### Ti3SiC2 (P6_3/mmc): choice of biaxial strain in the (10-10) plane for a target volume per atom

For Ti3SiC2 (P6_3/mmc), the biaxial strain in the (10-10) plane is varied until the volume per atom comes within 0.030 Å³ of 11.991 Å³. All runs use HSE06 in the unnamed code. Calculations can be run at 0, +1, +2 and +3 % and at no other settings.

First run: 11.816 Å³ at 0 %. The value so far is too low. It is known that stretching a crystal usually gives it more volume. The next setting is therefore +2 %. It gives 12.180 Å³. A straight line through the last two runs reaches the target at about +1.0 %. The nearest available setting is +1 %. It gives 11.996 Å³. That is within the allowed distance from 11.991 Å³. The search is complete.